**Minimum direct gap of Ba2TaBiO6 (R-3) as a function of biaxial strain in the (0001) plane**

Calculations with LDA in SIESTA are used to determine the biaxial strain in the (0001) plane at which Ba2TaBiO6 (R-3) has a minimum direct gap of 2.403 eV, within 0.006 eV. Because the runs were restricted to -1, 0, +1 and +2 %, intermediate settings are not considered here.

The search begins at 0 %, where the result is 2.498 eV.
This is above the target, and a single run does not show in which direction to move, so a second run is made at +1 %. It gives 2.455 eV.
The last two runs, joined by a straight line, point to roughly +2.2 %. Since +2 % is the nearest setting available, it is calculated next and gives 2.401 eV.
Since the target of 2.403 eV is met within the tolerance, the search stops here.

Listed in the table that follows are all of the runs discussed above, from first to last.

| strain (%) | minimum direct gap (eV) |
|---|---|
| 0 | 2.498 |
| 1 | 2.455 |
| 2 | 2.401 |